At what thickness of a film with (110) faces does the band gap of K2O (antifluorite) reach 1.400 eV, to within 0.008 eV? This question is addressed here by calculations with r2SCAN in the unnamed plane-wave code. The set of settings at which calculations were possible is limited to 4.5, 6.7, 9 and 11.2 Å.

The starting point is 11.2 Å, for which the calculation returns 1.420 eV. A value that is too high at an extreme setting leaves only one direction open. Accordingly, 6.7 Å was examined next, and it gave 1.309 eV. The target falls between the values found at 6.7 Å and 11.2 Å. An intermediate setting, 9 Å, is chosen next and gives 1.400 eV. This value meets the target of 1.400 eV within the tolerance, so no further runs are required.